This section looks for the share of B replaced by Al that gives BN (zinc blende) a maximum zone-centre vibration frequency of 748.70 cm⁻¹, within 10.00 cm⁻¹. All runs use MACE-MPA-0 in MACE 0.3.16. Calculations are available only at 0, 25, 50, 75 and 100 %.

The search starts at 25 %. The result is 977.34 cm⁻¹. The target is lower than this. To learn which way to go, a second run is made at 0 %. It yields 1084.71 cm⁻¹. A linear estimate from the last two runs puts the target near 78 %. The closest setting that can be used is 75 %. The run there gives 748.08 cm⁻¹. The target of 748.70 cm⁻¹ is reached within the tolerance. The search ends after three runs.